For CdGeO3 (R-3c), where does the effective hole mass hit 1.76 mₑ, to within 0.02 mₑ, as we vary the biaxial strain in the (0001) plane? We find out with PBEsol in VASP. Now, runs can be done at -2, -1, 0, +1 and +2 %, but not at any other setting.

We start at 0 %, which gives 1.91 mₑ. We're too high, and we need a second point to see the trend, so we run at +1 %. The result is 1.98 mₑ.

From the last two runs, a straight line suggests about −2.1 %. So −2 % is next, being the nearest we have, and it comes out at 1.76 mₑ. This lands close enough to 1.76 mₑ, so we are done after three runs.